Using PBEsol calculations in the unnamed code, one crystal at a time, we look among 14 tantalum-doped crystals that contain oxygen for a change in volume per atom of 1.877 %, within 0.090 %.

The distance to the site's neighbours of every candidate is already known from earlier calculations, and the values are collected in the following table.

```
candidate,crystal structure,defect,mean distance to neighbours (Å)
HfTi2WO8,Pm,"Ta-doped, cell of 48 atoms",1.939
Ba2TiRuO6,Fm-3m,"Ta-doped, cell of 40 atoms",1.980
MgMoO4,C2/m,"Ta-doped, cell of 24 atoms",1.849
Sr2TiO4,I4/mmm,"Ta-doped, cell of 63 atoms",1.971
Sr2ZnMoO6,I4/m,"Ta-doped, cell of 40 atoms",1.975
SrHfO3,Pnma,"Ta-doped, cell of 40 atoms",2.020
ZrHfSiGeO8,I-4,"Ta-doped, cell of 48 atoms",2.161
NbVO5,Cm,"Ta-doped, cell of 28 atoms",1.990
Hf2SiGeO8,I-4m2,"Ta-doped, cell of 48 atoms",1.876
Ca2Sn3O8,C2/m,"Ta-doped, cell of 26 atoms",2.010
Sr2Ti3O8,C2/m,"Ta-doped, cell of 26 atoms",2.003
ScVO4,I4_1/amd,"Ta-doped, cell of 36 atoms",1.832
Hf2CO,R-3m,"Ta-doped, cell of 28 atoms",2.266
CaTiO3,Pnma,"Ta-doped, cell of 40 atoms",1.973
```

For tantalum-doped crystals that contain oxygen, earlier results indicate that distance to the site's neighbours and change in volume per atom mostly run against each other. A larger distance to the site's neighbours tends to mean a smaller value of change in volume per atom, and we let this steer the search.

For Ta-doped Sr2TiO4, our first candidate, the result is 0.949 %. This is too low, so we turn to a crystal with a smaller distance to the site's neighbours: Ta-doped MgMoO4, whose distance to the site's neighbours is 1.849 Å. It gives 0.866 %. With Ta-doped MgMoO4 the value moved the wrong way, which shows that the distance to the site's neighbours is not the only thing that matters. We carry on. We are below the target and therefore move to a smaller distance to the site's neighbours. For Ta-doped ScVO4, at 1.832 Å, we find 1.905 %. We have therefore found the crystal we were looking for, after three runs in total.